The question is at which biaxial strain in the (010) plane the strain normal to the plane of Ni2PdPtSi4 (Pm) comes to −2.678 % to within 0.300 %. It is answered by calculations with PBEsol in VASP 6.6.1. Calculations can be carried out at the following settings only: -2, -1, +1 and +2 %.

The first run is made at −1 % and gives 1.366 %.

The current result is too high. It is known that a crystal that is stretched in a plane usually gets thinner across it, so the search moves to +2 %, where the value is −2.556 %.

The result agrees with the target of −2.678 % to within the tolerance, so the search is complete after two runs.